# Mean nearest-neighbour distance of SiGeSn2O8 (Immm) as a function of biaxial strain in the (001) plane

At which biaxial strain in the (001) plane does the mean nearest-neighbour distance of SiGeSn2O8 (Immm) reach 1.922 Å, within 0.002 Å? MACE-MPA-0 calculations in MACE are used to find out. Only 0, +1, +2 and +3 % can be used as settings for the runs.

A first calculation at +1 % returns 1.893 Å.
The search moves to +2 %, because the value is too low and stretching a crystal usually moves its atoms apart. The result there is 1.907 Å.
By a linear estimate, the target lies at about +3.1 %. The next run uses +3 %, the nearest available, and gives 1.921 Å.
This meets the target within the tolerance, which ends the search.